## SiGeSn2 (C2/m): density against biaxial strain in the (100) plane

For SiGeSn2 (C2/m), the biaxial strain in the (100) plane is adjusted until the calculated density lies within 0.020 g/cm³ of 4.671 g/cm³. All runs use PBE in Quantum ESPRESSO. Only the settings 0, +1.5, +3 and +4.5 % can be computed.

Starting at 0 %, the result is 4.901 g/cm³. Present result: too high. Relevant relation: stretching a crystal usually lowers its density. Next setting: +3 %. Result at +3 %: 4.677 g/cm³. With this result the target of 4.671 g/cm³ is reached within the tolerance, and the search stops.